At which thickness of a film with (010) faces does the density of states near the Fermi level of NbW (Cmmm) reach 0.98 states/eV per atom, within 0.02 states/eV per atom? This section answers the question with WC calculations in GPAW 26.7.0. Before these calculations, all structures were relaxed with LDA. Calculations are available only at 4.5, 6.7, 9 and 11.2 Å.

The search starts at 9 Å, where the result is 0.86 states/eV per atom. This is too low, and a single run does not show which direction raises it, so a second run is made at 11.2 Å. It gives 0.81 states/eV per atom.

Reversing the direction of the last step, the next run at 6.7 Å gives 0.97 states/eV per atom. This satisfies the tolerance around the target 0.98 states/eV per atom, and the search concludes after three runs.